### Crystals that contain titanium: search for a prescribed minimum direct gap

Calculations with HSE03 in VASP 6.6.1 are carried out on 10 crystals that contain titanium, one at a time, to find one with a minimum direct gap of 1.4 eV, within 0.1 eV. The geometries were taken from an earlier relaxation carried out with PBEsol. The table below gives the known mean atomic mass of every candidate.

| candidate | mean atomic mass (u) |
|---|---|
| SrTiO3 (R3m) | 36.70 |
| KHfTiBiO6 (F-43m) | 57.04 |
| NaHfTiBiO6 (F-43m) | 55.43 |
| TiGe2O6 (C2) | 32.12 |
| TiO2 (P4_2/mnm) | 26.62 |
| CaTiO3 (cubic perovskite) | 27.19 |
| SrTi2SnO6 (P4mm) | 39.81 |
| BaTi2PbO6 (Amm2) | 53.63 |
| SrTiGaIr (F-43m) | 99.36 |
| LiHfTiBiO6 (F-43m) | 53.83 |

Earlier results for crystals that contain titanium show that those with a higher mean atomic mass mostly have a smaller minimum direct gap. This relation is used to guide the choice of candidates.

1. Starting with SrTiO3, the result obtained is 3.5 eV.
2. This is too high, so a crystal with a higher mean atomic mass is chosen next: KHfTiBiO6, with a mean atomic mass of 57.04 u. It gives 2.3 eV.
3. The value lies above the target. The search therefore moves to SrTiGaIr, whose mean atomic mass of 99.36 u is higher, and obtains 1.4 eV.

This is the crystal that was sought, and the search concludes here.